Target effective electron mass within crystals that contain scandium

Which of 9 crystals that contain scandium has an effective electron mass of 0.138 mₑ, within 0.030 mₑ? The effective electron mass is calculated with PBE in CP2K, one candidate at a time. The table lists the band gap of every candidate, taken from earlier calculations.

```
candidate             band gap (eV)
Sc2Si3N4O3 (P-42_1m)           2.37
BaSc2HfO6 (R32)                2.87
Y3Sc2In3N8 (Pm)                1.25
NaSc2NbO6 (P4mm)               1.90
ScAlIn4N6 (Cm)                 0.68
LuScTa2O8 (Cm)                 3.69
YScGa2N4 (Cm)                  1.26
LaScO3 (P-6m2)                 1.32
Sc4AlGa3N8 (P-4)               2.54
```

Earlier results for crystals that contain scandium show that those with a larger band gap mostly have a larger effective electron mass. This guides the choice here.

Calculated first, BaSc2HfO6 has an effective electron mass of 0.495 mₑ. Above the target. A smaller band gap is tried with Sc2Si3N4O3 (2.37 eV), which gives 1.157 mₑ. The rule of thumb fails for Sc2Si3N4O3, whose result moved off target. Since band gap is not all that counts, more candidates follow. To bring the value down, the search moves to a smaller band gap and takes ScAlIn4N6 (0.68 eV), which gives 0.145 mₑ. This is the crystal the search was for, and no further candidate is checked.